The question is which share of Te replaced by Se gives FeTe2 (Pnnm) a lattice parameter c of 3.747 Å, within 0.010 Å. Runs at several settings with r2SCAN in the unnamed plane-wave code answer it. For reference, the available settings are 0, 25, 50, 75 and 100 %, and no others.

At 0 %, the first calculation yields 3.880 Å. A value above the target at the outermost setting leaves settings on one side only. The next, 25 %, yields 3.818 Å.

A straight line through the last two runs reaches the target at about 54 %. The nearest available setting is 50 %, which gives 3.744 Å. The result meets the target within the tolerance, which ends the search after three runs.